# Finding a crystal with a chosen band gap among crystals that contain nitrogen

Our question: which of 10 crystals that contain nitrogen has a band gap of 1.20 eV, within 0.08 eV? We calculate the band gap for one candidate at a time, with LDA in CP2K. The structures used here were not relaxed with the same method. They had been relaxed with PBEsol first. The table below lists the mean atomic mass of each candidate. These values are already known.

```
candidate    structure  mean atomic mass (u)
ScN           P6_3/mmc                  29.5
ScAl2In3N6        P3m1                  44.0
Al2GaInN4        P-42m                  36.8
ScIn4SbAs5N       P3m1                  84.6
YScAlN3           P3m1                  33.8
ZrTi5N6           C2/m                  34.6
Sc2Al3BN6           Cm                  22.1
B4PN3               Cm                  14.5
LaFe2AsN          Cmcm                  67.9
Sc2Al2InN5        R-3m                  32.9
```

For crystals that contain nitrogen, past results show a trend. When the mean atomic mass is higher, the band gap is mostly smaller. We let this guide the search. Our first calculation is for LaFe2AsN. It gives 0.00 eV. To bring the value up, the next candidate has a lower mean atomic mass: ScAl2In3N6 (44.0 u). The result is 0.84 eV. Fit a straight line to the last two points. The target falls at a mean atomic mass of roughly 33.8 u. We pick YScAlN3 (33.8 u), the nearest one left. We get 0.19 eV. This is a setback. YScAlN3 took us away from the target, against the rule of thumb. The mean atomic mass alone does not decide the result. We go on. With the result below the target, the search moved to B4PN3, whose mean atomic mass is lower at 14.5 u, and obtained 1.22 eV. Target met. The result for B4PN3 is 1.22 eV. The search took four runs in all.